### Finding the thickness of a film with (010) faces that gives Zn4Te2SeS (Cm) a target electron affinity

Which thickness of a film with (010) faces brings the electron affinity of Zn4Te2SeS (Cm) to 3.73 eV, within 0.03 eV? The answer is sought with PBE in GPAW 26.7.0. Calculations are available only at the following settings: 4.2, 6.3, 8.3 and 10.4 Å.

At 4.2 Å, the result is 3.20 eV.

The opening run took the outermost setting and fell short of the target. This leaves a single direction open. Moving to 6.3 Å gives 3.61 eV.

Continuing in the same direction, the run at 8.3 Å yields 3.64 eV.

The last step did not go far enough. At 10.4 Å the result is 3.73 eV.

That falls within the tolerance, which ends the search. It took four runs in total.